The formation energy of crystals that contain nitrogen and a search for a target value

The task is to find, among 11 crystals that contain nitrogen, a crystal with a formation energy of -1.9603 eV/atom. The tolerance is 0.0600 eV/atom. The calculations use PBE+D3(BJ) in CP2K, one candidate at a time. The table below gives the volume per atom for each candidate. These values come from earlier calculations.

| candidate | structure | volume per atom (Å³) |
|---|---|---|
| ZnGeN2 | P-6m2 | 13.168 |
| GaSbAsN | Pmm2 | 19.643 |
| In6PN5 | P3m1 | 17.352 |
| AlB5P3N3 | C2 | 14.495 |
| LiSiNO | Pca2_1 | 9.751 |
| LiGeNO | Pca2_1 | 10.996 |
| LiSnNO | Pca2_1 | 13.137 |
| Al4In4P7N | Cm | 21.497 |
| AlB5PN5 | Cm | 11.914 |
| Si3N4 | P6_3/m | 10.454 |
| Sn3N4 | P6_3/m | 16.950 |

For crystals that contain nitrogen, earlier results link volume per atom and formation energy. When the volume per atom is larger, the formation energy is mostly higher as well. This guides the search.

First, Sn3N4 is calculated. Its formation energy is 0.3784 eV/atom. Since the result is too high, the next candidate has a smaller volume per atom. It is LiSiNO, whose volume per atom is 9.751 Å³. The calculation gives -1.9706 eV/atom. With -1.9706 eV/atom, LiSiNO lies within the tolerance. The search ends after two runs.